# The biaxial strain in the (001) plane at which Al4Co2NiIr (Pmmm) attains a given volume per atom

The question is at which biaxial strain in the (001) plane the volume per atom of Al4Co2NiIr (Pmmm) reaches 11.91 Å³, within 0.01 Å³. Calculations with PBEsol in GPAW 26.7.0 answer it. Runs could be performed at -2.25, -1.5, -0.75 and 0 % and at no other settings.

The first run, at 0 %, gives 12.04 Å³. The result is too high, and because stretching a crystal usually gives it more volume, the search moves to -1.5 %, where the value is 11.94 Å³. By a linear estimate from the last two runs, the target lies at about -1.95 %. The nearest setting, -2.25 %, yields 11.91 Å³. The result meets the target of 11.91 Å³ within the tolerance, so the search stops here.